This work finds, by PBEsol calculations with the unnamed code, the share of As replaced by C for which the lattice parameter a of Ga3SbAs2 (P3m1) equals 4.0587 Å to within 0.0090 Å. Runs are available at 0, 5.56, 12.5 and 25 % and at no intermediate values.

We start at 12.5 % and obtain 4.0140 Å.

The value falls short of the target. Since a single run gives no direction, we try 5.56 % next, obtaining 4.0644 Å.

This value is within the tolerance, and the search stops here after two runs.

Exactly 4.0587 Å corresponds, by interpolation, to roughly 6.34 %.